The task is to find, among 16 crystals that contain oxygen, a crystal with a volume per atom of 8.6 Å³, within 0.3 Å³. We calculate the volume per atom for one candidate after another, with PBEsol in VASP. We already know the mean atomic mass of each crystal, and the table gives these values.

| candidate | structure | mean atomic mass (u) |
|---|---|---|
| VZn2AsO7 | C2/m | 34 |
| Mg2Cd2SiGeO8 | Imm2 | 36 |
| La2InRuO6 | I4/m | 59 |
| CaSnB2O6 | R-3 | 28 |
| ZrSi2GeO8 | I-4m2 | 29 |
| Ba2TaGaO6 | P4/mmm | 62 |
| Mg2BeB2O6 | Pnn2 | 16 |
| BaTi2PbO6 | R3m | 54 |
| ZrGe2SnO6 | P4/mmm | 45 |
| TiRuBi2O6 | P4/mmm | 66 |
| Ca4As2O | I4/mmm | 47 |
| YAl2GaO6 | R3 | 31 |
| TiGeO4 | P2_1 | 31 |
| Ti2GeO3 | P-6m2 | 36 |
| Lu2YAlO6 | R32 | 56 |
| RbIO3 | R3m | 52 |

For crystals that contain oxygen, earlier results suggest a simple trend: the mean atomic mass and the volume per atom tend to rise together, so a higher mean atomic mass mostly means a larger volume per atom. We let this trend guide the search. Our starting candidate is TiGeO4. Its volume per atom turns out to be 18.6 Å³. That lies above the target, so we look for a lower mean atomic mass. The choice is Mg2BeB2O6, whose mean atomic mass is 16 u, and the result is 8.4 Å³. Since this falls within the tolerance, this crystal is the answer, found after two runs.